# Tuning the mean nearest-neighbour distance of Si2GeC (P3m1) by biaxial strain in the (0001) plane

At which biaxial strain in the (0001) plane does the mean nearest-neighbour distance of Si2GeC (P3m1) reach 2.0462 Å, within 0.0010 Å? Calculations with PBEsol in GPAW 26.7.0 answer this. Calculations can be done for 0, +1, +2 and +3 % and for no other setting.

The first run, at +1 %, gives 2.0539 Å. The value so far is too high. We know that stretching a crystal usually moves its atoms apart. This points to 0 % as the next setting. It gives 2.0461 Å.

The result lies within the tolerance. No further runs are needed. By interpolation, the value would be exactly 2.0462 Å at about +0.01 %.